# Finding the pressure that gives TaNi2 (I4/mmm) the right density

Calculations with PBE in Quantum ESPRESSO are used to track down the pressure at which the density of TaNi2 (I4/mmm) comes to 12.951 g/cm³, allowing a margin of 0.020 g/cm³. Runs are available at 0, 3, 6 and 9 GPa and at no other settings.

The first run, at 3 GPa, gives 12.637 g/cm³. It is known that pressure raises the density. Since the value found so far is too low, the search shifts accordingly to 9 GPa, where the result is 12.954 g/cm³. The result sits close enough to the target to count as a hit, and the search finishes after two runs. An interpolation between the runs puts the point of exactly 12.951 g/cm³ at roughly 8.94 GPa.